# Which of the crystals that contain selenium has the wanted formation energy

We now ask which of 14 crystals that contain selenium has a formation energy of -0.6870 eV/atom, within 0.0200 eV/atom. The formation energy is calculated with LDA in CP2K 2026.2, one candidate at a time. For every candidate the mean atomic mass is known in advance, as listed below.

```
candidate,structure,mean atomic mass (u)
Ga4TeSeS2,P3m1,69
MgPbSe2,R3m,97
ZnHg3Te2Se2,Pm,135
TiMoTe2Se2,Pm,93
Ni4Te3Se,P4mm,87
Fe2SeS,Pmc2_1,56
Al6Se7,P2_1/m,55
Sb2Te2Se,R3m,116
Sn2TeSe,C2/m,111
Ni2AsPSe6,Cm,70
GeSn2Se6,P-31m,87
Sn3SeS5,P3m1,66
Mg5TeSeS3,Imm2,42
CuBiSe2,R3m,108
```

Among crystals that contain selenium, a higher mean atomic mass has mostly gone together with a higher formation energy in earlier results. This helps us decide which candidate to try next. We begin with Sb2Te2Se, which gives -0.1430 eV/atom. That lies above the target, so we look for a lower mean atomic mass. The choice is Ni2AsPSe6, whose mean atomic mass is 70 u, and the result is -0.1153 eV/atom. The calculation for Ni2AsPSe6 moved away from the target. This shows that the mean atomic mass is not the only thing that counts, and we continue. We are above the target, and a crystal with a lower mean atomic mass comes next: Mg5TeSeS3, at 42 u. Its result is -1.2302 eV/atom. From a linear estimate based on the last two runs, the target should lie at a mean atomic mass near 56 u. The closest candidate left is Fe2SeS, with 56 u. Its result is -0.3639 eV/atom. A linear estimate gives a mean atomic mass of about 51 u. Among the remaining candidates, Al6Se7 comes closest at 55 u. It gives -0.6839 eV/atom. The result lies within the tolerance, which makes this the crystal sought. No further candidates need to be checked.